# Pressure and the minimum direct gap of HC2 (P2_1/c)

At which pressure does the minimum direct gap of HC2 (P2_1/c) reach 2.49 eV, within 0.01 eV? Calculations with r2SCAN+D3(BJ)-ATM in the unnamed plane-wave code answer this question. Calculations can only be run at 0, 1, 2 and 3 GPa.

Starting at 0 GPa, the calculation yields 2.69 eV. Because the opening run already used the outermost setting and came out too high, the search could move in one direction only. The next run used 2 GPa, with the result 2.54 eV. Drawing a straight line through the last two results puts the target near 2.7 GPa, so the next run is at 3 GPa. It gives 2.49 eV. With this, the search is complete after three runs.